Using PBEsol in FLEUR, the band gap of 11 crystals that contain boron is calculated one candidate at a time until one lies within 0.200 eV of 0.803 eV. The crystal structures were relaxed beforehand with rev-vdW-DF2. For all candidates, the mean atomic mass is known in advance:

```
candidate	structure	mean atomic mass (u)
BP	wurtzite	20.9
BN	P-6m2	12.4
BN	P6_3/mmc	12.4
BP	P6_3/mmc	20.9
B2PN	P-3m1	16.7
B2CS	P3m1	16.4
BN	wurtzite	12.4
BP	Fmm2	20.9
B2TeC	P3m1	40.3
BN	rock salt	12.4
B2AsN	P-6m2	27.6
```

Earlier results for crystals that contain boron show that those with a higher mean atomic mass mostly have a smaller band gap. This trend guides the choice of candidates. The search begins with BN (P6_3/mmc). Its band gap is 3.436 eV. The value is too high, so we turn to BP (wurtzite), whose mean atomic mass is higher at 20.9 u. Its result is 0.880 eV. This result lies within the tolerance, so this crystal is the one looked for.